Crystals of space group Cm: a search by formation energy

We search 13 crystals of space group Cm for one with a formation energy of -0.43 eV/atom, allowing 0.06 eV/atom either way. Each candidate is calculated on its own, with PBEsol in VASP 6.6.1.

Here is the volume per atom for each candidate, as found in earlier calculations:

```
candidate	volume per atom (Å³)
Al4Ga2As5P	22.4
Ga2Cd3SnO8	12.7
Au2HgSnSe3S	25.8
K3TaNb2O9	12.8
Ga5SbAs2P4	21.9
ZrTi3CrN5	9.7
Be5HgTe6	23.9
Mn3TlAuO8	11.4
Zn3CdHg2Te6	31.1
Al3Ga2InP5N	19.2
Si4Ge3C	18.0
Ga5InSb6	29.5
TaNbS5	24.7
```

For crystals of space group Cm, a larger volume per atom mostly goes with a higher formation energy, as earlier results show. That helps us decide which candidate to try.

For Mn3TlAuO8, the first one we try, the formation energy is -1.28 eV/atom.

Since the result is too low, the next candidate should have a larger volume per atom. We take Al3Ga2InP5N (19.2 Å³) and get -0.43 eV/atom.

We have found our crystal, so the search is finished.